# Searching over the strain along [001] under uniaxial stress to reach a target uniaxial stress for TiSnS4 (I-4)

We searched for the strain along [001] under uniaxial stress at which TiSnS4 (I-4) had a uniaxial stress of 0.407 GPa, allowing a deviation of 0.080 GPa. All runs used LDA in VASP 6.6.1. We restricted ourselves to -3, -1.5, +1.5 and +3 %, because no calculations could be carried out at any other setting.

As a starting point we chose -1.5 %. The result was -0.364 GPa. At this point the value was too low. We knew that more stretching needs more tensile stress, so we chose +1.5 % as the next setting, on the side that this pointed to. It gave 0.406 GPa. This was within the tolerance, so the search stopped here.